### Tuning the uniaxial stress of ScInB2O6 (R-3) by strain along [1-100] under uniaxial stress

We looked for the strain along [1-100] under uniaxial stress at which ScInB2O6 (R-3) has a uniaxial stress of -5.44 GPa, to within 0.60 GPa, using PBEsol in VASP. Runs were only possible at -2.4, -1.2, +1.2 and +2.4 %.

At -1.2 %, the first calculation gave -2.79 GPa.
Because more stretching needs more tensile stress and the last result was too high, the next setting followed directly: -2.4 %. Its run gave -5.61 GPa.
With that, the target was met and the search was closed.